### Matching a required density of states near the Fermi level within a set of crystals of three elements

Our goal is a crystal with a density of states near the Fermi level of 0.58 states/eV per atom, allowing 0.03 states/eV per atom either way. There are 14 crystals of three elements to choose from, and each calculation, done with TASK in VASP, covers one of them. All crystal structures were first relaxed with PBEsol, and the calculations were then done on those structures. Each candidate's mean atomic mass is known in advance and listed here.

```
candidate,structure,mean atomic mass (u)
Mg2HgO3,I4/mmm,49.53
Al2GaCo3,P4/mmm,50.08
MnAlCo2,Heusler,49.95
MnAlGe,P4/nmm,51.52
LaCuO3,cubic perovskite,50.09
CsFeSb,P4/nmm,103.50
CsHfSb,P4/nmm,144.39
SmCuO3,cubic perovskite,52.38
Al3Co4Ge,Pmmm,48.66
Cr2NiS4,C2/m,41.56
BaNiS3,P6_3/mmc,58.44
YCuO3,cubic perovskite,40.09
BaNiSe3,P6_3/mmc,86.59
CsVSb,P4/nmm,101.87
```

This trend holds for crystals of three elements in earlier results: a higher mean atomic mass mostly comes with a higher density of states near the Fermi level. It helps us decide which candidate to try.

As a first try we take Mg2HgO3. The calculated density of states near the Fermi level is 0.02 states/eV per atom.

Since the result is too low, CsVSb comes next. Its mean atomic mass of 101.87 u is higher. The calculation gives 0.74 states/eV per atom.

A straight line through the last two results puts the target at a mean atomic mass of about 90.24 u. Of the remaining candidates, BaNiSe3 comes nearest (86.59 u), and it gives 0.61 states/eV per atom.

That matches the target of 0.58 states/eV per atom, so the search ends with this crystal.